Finding a target minimum direct gap within sheets that contain tellurium

Using r2SCAN+rVV10 in VASP, we calculate the minimum direct gap of 14 sheets that contain tellurium one by one until a value of 1.322 eV, within 0.030 eV, is found. As a starting point, the table below gives the mean nearest-neighbour distance of each candidate, taken from earlier calculations.

| candidate | form | mean nearest-neighbour distance (Å) |
|---|---|---|
| MoTe2 | single layer | 2.723 |
| InSbTeSe2 | single layer | 2.814 |
| Ge2BiSb3Te8 | single layer | 2.951 |
| WMoTe3Se | single layer | 2.628 |
| PbSb2Te4 | single layer | 3.084 |
| MoTeSe | single layer | 2.601 |
| Mo2Te3S | single layer | 2.564 |
| ScGeBiTe4 | single layer | 2.954 |
| SnPbTe2 | 2 layers | 2.949 |
| CdMoTeO6 | single layer | 1.861 |
| SnSb2Te2Se2 | single layer | 2.900 |
| Ge2Sb4Te5Se3 | single layer | 2.884 |
| GaBi2SbTe6 | single layer | 2.906 |
| W2Te3S | 2 layers | 2.563 |

Among sheets that contain tellurium, a larger mean nearest-neighbour distance has mostly gone together with a smaller minimum direct gap in earlier results, and the choice of candidates is guided by this.

The search begins with PbSb2Te4. Its minimum direct gap is 1.202 eV.

This is too low, so a crystal with a smaller mean nearest-neighbour distance comes next: ScGeBiTe4, whose mean nearest-neighbour distance is 2.954 Å. It gives 1.046 eV.

With ScGeBiTe4, the value moves away from the target rather than toward it, showing that the mean nearest-neighbour distance is not the only factor. The search goes on. Since the result is too low, the next candidate should have a smaller mean nearest-neighbour distance. We choose InSbTeSe2, with 2.814 Å, and obtain 1.312 eV.

This value agrees with the target of 1.322 eV within the tolerance, so this crystal is the one looked for.